For InAs (zinc blende), the share of As replaced by Sb is sought at which its maximum zone-centre vibration frequency comes to 196.71 cm⁻¹, within 2.00 cm⁻¹, by means of PBEsol calculations performed with VASP. Calculations are available only at 0, 25, 50, 75 and 100 %, so the answer can be given only in terms of these settings.

A first calculation at 0 % gives a value of 209.31 cm⁻¹.
The opening run used a setting at the limit of the range, and its value turned out to be too high. This left only one side of the range open, so the search moved on to 25 %, where the value was 200.88 cm⁻¹.
Continuing in the same direction, since the last step did not go far enough, the next run at 50 % gives 196.73 cm⁻¹.
This lies within the tolerance of the target, and the search therefore ends here.

Taken together, the runs of this section appear in the following table in chronological order.

| share replaced (%) | max. vibration at Γ (cm⁻¹) |
|---|---|
| 0 | 209.31 |
| 25 | 200.88 |
| 50 | 196.73 |